**Screening crystals that contain gallium for a target Debye temperature**

In this example we search 13 crystals that contain gallium for one with a Debye temperature of 283.97 K, within 20.00 K. Each candidate's Debye temperature is calculated in turn with PET-OMAD-S in UPET.

Earlier calculations provide the following values of the volume per atom for the candidates.

```
candidate	structure	volume per atom (Å³)
Ga2AsP	I-42d	21.348
AlGa3SbAs3	Cm	24.159
AlGaSbAs	Pm	25.776
Y2GaSn2Sb	Amm2	24.644
Ga3InP4	P-43m	21.378
Ti4AlGaC2	P-3m1	13.475
GaIn3N4	P-43m	14.403
LiGa2AgTe4	I-4	29.557
LuGa3	Cu3Au type	17.828
Sc4GaInN6	C2/m	11.128
Sc3Al2GaN6	R3	12.420
Y2Ga3InN6	P31m	14.190
SrGa2H2	P-3m1	14.997
```

Among crystals that contain gallium, a larger volume per atom has mostly gone with a lower Debye temperature in earlier results, and this helps us decide what to try next.

1. The first candidate is Sc4GaInN6. Its Debye temperature comes out as 690.04 K.
2. Too high. Following the rule of thumb, we move to a larger volume per atom and try Y2GaSn2Sb (24.644 Å³), which gives 213.45 K.
3. A straight line through the last two results puts the target at a volume per atom of about 22.644 Å³. Of the crystals left, Ga3InP4 comes nearest, with 21.378 Å³, and it gives 357.21 K.
4. A linear estimate from the last two results suggests a volume per atom of about 23.042 Å³. Among those left, AlGa3SbAs3 is nearest at 24.159 Å³. Its result is 302.20 K.

This lies within the tolerance, so we have found our crystal after four runs.